This search runs through 13 crystals that contain tin, one HSE06@PBE calculation in GPAW 26.7.0 at a time, until a band gap of 1.64 eV, within 0.20 eV, turns up. The structures come from an earlier relaxation with r2SCAN. Below, each candidate appears with its known mean atomic mass.

```
candidate          mean atomic mass (u)
Zn2SnO4 (Imma)                       45
HfSn3Se4S4 (R3m)                     82
SnSiO4 (Pmn2_1)                      35
GeSnO4 (Cmmm)                        43
SnSiO4 (R-3m)                        35
SnSe (rock salt)                     99
Ge6Sn2TeSe7 (Pm)                     85
SrCaHfSnO6 (Pmmm)                    52
Cs2SnBr3Cl3 (R3m)                    81
Sr2SnO4 (I4/mmm)                     51
KLaZrSnO6 (I-4)                      48
ZrSiGeSnO8 (Pmmm)                    37
SnCO4 (P321)                         32
```

Earlier data on crystals that contain tin suggest that the mean atomic mass and the band gap move apart: a higher mean atomic mass mostly comes with a smaller band gap. The choice of candidates follows this.

First up is Sr2SnO4, yielding 4.48 eV.

To bring the value down, we try Ge6Sn2TeSe7, with a mean atomic mass of 85 u, which is higher. It returns 0.51 eV.

A linear estimate places the target at a mean atomic mass of about 75 u. The candidate nearest to that is Cs2SnBr3Cl3, at 81 u, and it gives 3.00 eV.

Too high. We turn to HfSn3Se4S4, whose mean atomic mass is higher at 82 u, and obtain 0.92 eV.

After four runs, the search ends without a match. The results so far and the rule that guides the search put the mean atomic mass of the wanted crystal between 81 u and 82 u, yet none of the untried candidates falls in that range. The closest result belongs to HfSn3Se4S4, at 0.92 eV.